We want the bulk modulus of Ge (P6_3/mmc) to be 90.13 GPa, within 1.00 GPa. The question is which pressure gives this. Calculations with PET-OMAD-S in UPET answer it. Only the following settings can be computed: 0, 1.5, 3 and 6 GPa.

The first setting is 1.5 GPa. The value there is 75.30 GPa. Too low. With one point we cannot tell which way to move. So we try 3 GPa. The result is 79.07 GPa. A linear estimate from the last two runs gives about 7.4 GPa. The nearest available setting is 6 GPa. There we get 90.09 GPa. The target of 90.13 GPa is reached within the tolerance. The search ends after three runs.

We now collect the runs in one table. They appear in the order in which they were made.

| pressure (GPa) | bulk modulus (GPa) |
|---|---|
| 1.5 | 75.30 |
| 3 | 79.07 |
| 6 | 90.09 |